For 11 crystals that contain yttrium, the question is which one reaches a Drude plasma energy of 4.18 eV within 0.08 eV. One candidate after another is calculated with r2SCAN, using the unnamed code. The following table lists the volume per atom of each candidate, known from earlier calculations.

| candidate | structure | volume per atom (Å³) |
|---|---|---|
| Y3CuN | Pm-3m | 21.234 |
| Li2YB2C | I4/mmm | 12.905 |
| Y4O | Pm-3m | 24.441 |
| YAl2 | cubic Laves | 20.183 |
| YNi2B2C | I4/mmm | 10.739 |
| YAl2Si2 | P-3m1 | 20.023 |
| YSb | rock salt | 29.898 |
| YGe | Cmcm | 22.730 |
| YPd2Si2 | I4/mmm | 16.962 |
| YZn | CsCl type | 22.672 |
| YIr2Si2 | I4/mmm | 16.395 |

Previous results show a trend within crystals that contain yttrium: a larger volume per atom mostly goes with a lower Drude plasma energy. The search uses this to choose.

Calculation begins with YZn, which gives 4.53 eV.

Since the result exceeds the target, the next candidate is Y4O, with a larger volume per atom of 24.441 Å³. Its result is 3.86 eV.

A straight line through the last two results places the target at a volume per atom of about 23.596 Å³. Of the remaining candidates, YGe comes closest (22.730 Å³), and it gives 3.87 eV.

The search ended without a match. Based on the results gathered and the rule that guided the search, the wanted crystal was expected to have a volume per atom between 22.672 Å³ and 22.730 Å³, yet none of the untried candidates fell within that range. The closest result was that of YGe, at 3.87 eV.